## Search for a prescribed density among crystals that contain thallium

Which of 12 crystals that contain thallium has a density of 4.69 g/cm³, within 0.20 g/cm³? We calculate the density one candidate at a time with PBEsol in VASP. Each candidate's mean atomic mass is available beforehand:

```
candidate,structure,mean atomic mass (u)
CsTlBr3,Fm-3m,115.40
Tl2CdTe4,I-4,147.37
Tl2Fe2Ni2TeS3,C2,86.16
K2ScTlCl6,P4/mmm,54.02
Zr2AlTlO6,Amm2,50.98
Li3TlTe3,Pm-3m,86.86
AlTlSb2,P-4m2,118.72
LiTlGe,half-Heusler,94.65
LuTlCu2,Heusler,126.61
Ti2InTlS6,Pmm2,60.73
SrTl,CsCl type,146.00
CsTlP2S6,Imm2,59.16
```

Earlier results show that crystals that contain thallium with a higher mean atomic mass mostly have a higher density. The selection follows this trend.

LuTlCu2 is tried first, with a density of 12.31 g/cm³. To lower the result, the next candidate has a lower mean atomic mass: Zr2AlTlO6 at 50.98 u, yielding 4.76 g/cm³. This crystal meets the target of 4.69 g/cm³, ending the search after two runs.